We want to find, among 13 crystals of space group P3m1, one with a band gap of 3.852 eV, give or take 0.200 eV. Candidates are calculated one after another with HSE06@PBE in GPAW. The crystal structures were relaxed beforehand with LDA.

The table below gives the mean atomic mass of each candidate, which is already known.

| candidate | mean atomic mass (u) |
|---|---|
| MgZnSe2 | 61.9 |
| AlBN2 | 16.5 |
| AlGaInAs3 | 72.7 |
| HfSi3O8 | 32.6 |
| YAl4GaN6 | 29.2 |
| Mg5HgTe6 | 90.6 |
| MgHgSe2 | 95.7 |
| Al6SbAs5 | 54.9 |
| In3BN4 | 51.4 |
| Si5SnC6 | 27.6 |
| MgCd3O4 | 53.2 |
| Al2InN3 | 35.1 |
| MgCdSe2 | 73.7 |

Among crystals of space group P3m1, a higher mean atomic mass has mostly gone with a smaller band gap in earlier results. We use this to choose the next candidate.

Starting with MgZnSe2, the result is 2.774 eV. Since the value is too low, a crystal with a lower mean atomic mass comes next. That is In3BN4, at 51.4 u, and it yields 1.219 eV. With In3BN4, the result moves further from the target rather than closer, so the mean atomic mass alone cannot guide the search. We keep going. Since the value is too low, a crystal with a lower mean atomic mass comes next. That is AlBN2, at 16.5 u, and it yields 5.258 eV. From a straight line through the last two results, the mean atomic mass we want is about 28.6 u. The nearest remaining candidate is YAl4GaN6 (29.2 u), giving 3.726 eV. This is the crystal in question, found after four runs.